For Si3C (P3m1), which thickness of a film with (11-20) faces gives a surface energy of 0.91 J/m², within 0.01 J/m²? I find out by running MACE-MPA-0 calculations in MACE. You can choose among 5, 6.7, 8.4 and 10.1 Å, since these are the settings at which runs can be done.

I start at 5 Å and get 1.02 J/m². Too high on the first run, at a setting that cannot be pushed further: so the remaining candidates all lie on one side. The next run uses 8.4 Å and gives 0.85 J/m². With the target between the results at 5 Å and 8.4 Å, I go to 6.7 Å next and obtain 0.91 J/m². This meets the target of 0.91 J/m² within the tolerance, and the search stops.